### Matching a wanted c-axis lattice thermal conductivity at 300 K within crystals of space group P6_3mc

Among 8 crystals of space group P6_3mc, we are looking for a c-axis lattice thermal conductivity at 300 K of 4.55 W/(m K), within 0.40 W/(m K), calculating one candidate after another with PET-MAD-S 1.6+D3(BJ) in UPET. The table gives the known mean atomic mass of each candidate.

```
candidate  mean atomic mass (u)
CaAlBiO                    73.0
CaAlSbO                    51.2
BiSeCl                    107.8
CaAlPO                     28.5
CaAlAsO                    39.5
MoSeS                      69.0
BiTeCl                    124.0
SiC                        20.0
```

In earlier results for crystals of space group P6_3mc, those with a higher mean atomic mass have tended to show a lower c-axis lattice thermal conductivity at 300 K, and we use that to choose the next candidate.

The search opens with CaAlBiO. Its c-axis lattice thermal conductivity at 300 K is 3.89 W/(m K). To bring the value up to the target, we chose a crystal with a lower mean atomic mass, namely CaAlSbO at 51.2 u. The result is 4.53 W/(m K). This is the one we were looking for, found after two runs.